This experiment searches 12 crystals of two elements for an effective electron mass of 0.113 mₑ, allowing 0.020 mₑ either way. Each candidate is calculated separately with PBE+D3, using GPAW. Before the search starts, the band gap of the candidates is already available from earlier calculations. The values are collected here.

| candidate | structure | band gap (eV) |
|---|---|---|
| BN | zinc blende | 4.5 |
| Li2Se | antifluorite | 2.9 |
| SiC | zinc blende | 1.4 |
| GaP | wurtzite | 1.3 |
| Li2Te | antifluorite | 2.4 |
| ZnF2 | rutile | 3.5 |
| Li2S | antifluorite | 3.4 |
| InP | wurtzite | 0.6 |
| GaSe | R3m | 0.7 |
| AlP | wurtzite | 2.0 |
| AuI | P4_2/ncm | 1.3 |
| AuBr | P4_2/ncm | 1.5 |

For crystals of two elements, earlier results suggest that the band gap and the effective electron mass mostly rise together. Candidates with a larger band gap are therefore expected to have a larger effective electron mass. Starting with AuBr, the calculated effective electron mass is 0.686 mₑ. Since the value is too high, the next crystal should have a smaller band gap. The choice is InP, at 0.6 eV, and it yields 0.054 mₑ. A straight line through the last two results puts the target at a band gap of about 0.7 eV. Of the remaining candidates, GaSe comes nearest (0.7 eV), and it gives 0.107 mₑ. That is within the tolerance, so this is the crystal the search was meant to find.